Here we search for the shear strain between [110] and [001] that gives MnGa4 (Im-3m) a mean nearest-neighbour distance of 2.420 Å, with a tolerance of 0.001 Å, by running SevenNet-l3i5 calculations in SevenNet. Runs are available at 0, +1.5, +3 and +4.5 % and at no other settings.

To begin, we try 0 %. The result is 2.427 Å. The value from the first run, made at the end of the range, is too high. The remaining settings all lie on one side, so +1.5 % comes next. It yields 2.423 Å. A straight line through the last two runs reaches the target at about +2.6 %. The nearest available setting is +3 %, which gives 2.420 Å. That is within the tolerance, and no further runs are needed.

Below is the full list of runs from the steps above, kept in the order in which they were made.

| strain (%) | mean nearest-neighbour distance (Å) |
|---|---|
| 0 | 2.427 |
| 1.5 | 2.423 |
| 3 | 2.420 |